## Crystals that contain molybdenum: screening by shear modulus

Target shear modulus: 70 GPa, within 6 GPa. Candidates: 15 crystals that contain molybdenum. Calculated one by one, PBEsol, VASP. Volume per atom of the candidates, from earlier calculations:

| candidate | volume per atom (Å³) |
|---|---|
| BaMoO4 (I4_1/a) | 16.34 |
| Ru3Mo (Cu3Au type) | 13.82 |
| Ta3Mo (Fm-3m) | 16.97 |
| TiAlWMo (F-43m) | 15.29 |
| Ti2MoCN2 (I4/mmm) | 9.63 |
| NbMoN2 (Pmm2) | 10.26 |
| TaNb2Mo3 (P4/mmm) | 16.30 |
| Sc3MoN (Pm-3m) | 16.43 |
| HfTiMo2 (P2/m) | 16.52 |
| W3MoSi8 (Cmmm) | 13.36 |
| ZrIr2MoSi2 (Pmc2_1) | 14.85 |
| MoP (WC type) | 14.14 |
| NbMo3 (Cmmm) | 15.81 |
| WMo3 (P2/m) | 15.45 |
| PtMo3 (Cu3Au type) | 15.12 |

We pick using a trend seen before in crystals that contain molybdenum. Those with a larger volume per atom mostly have a lower shear modulus. The trend is not assumed beyond crystals that contain molybdenum. Ti2MoCN2 first. Result: 186 GPa. The value is too high. With a larger volume per atom of 13.82 Å³, Ru3Mo is next and gives 180 GPa. Too high. Next comes Ta3Mo, whose volume per atom is larger at 16.97 Å³. Its result is 70 GPa. The crystal we looked for is found. The search ends.